# Finding a crystal with a set minimum direct gap among films that contain aluminium

Using r2SCAN in GPAW, I calculate the minimum direct gap of one candidate at a time, looking among 9 films that contain aluminium for a value of 2.57 eV within 0.05 eV. Known mean nearest-neighbour distances from earlier calculations, one per candidate:

```
candidate          crystal structure                     film  mean nearest-neighbour distance (Å)
AlGa2Sb2As(11-20)               P3m1                    6.4 Å                                2.549
GaAlAs2(11-20)                   R3m                    6.0 Å                                2.442
Al2InAs3(11-20)                 P3m1                    6.2 Å                                2.469
AlGa4As5(11-20)                  R3m                    6.0 Å                                2.443
AlSb(110)                zinc blende                    6.6 Å                                2.659
Al7Sb2As5(110)                     –  14 Å, Sb at the surface                                2.462
AlGaSbAs(11-20)                 P3m1                    4.2 Å                                2.449
AlGaS3(010)                       Cc                    6.4 Å                                2.243
Al2GaAs3(100)                   Imm2                   12.1 Å                                2.441
```

Among films that contain aluminium, a larger mean nearest-neighbour distance has mostly gone with a smaller minimum direct gap in earlier results. This guides which candidate I try next.

Starting with AlGa2Sb2As(11-20), I obtain 0.63 eV. Too low. I pick AlGaS3(010), with a smaller mean nearest-neighbour distance of 2.243 Å, and get 2.57 eV. This is the crystal I was looking for, so the search ends here.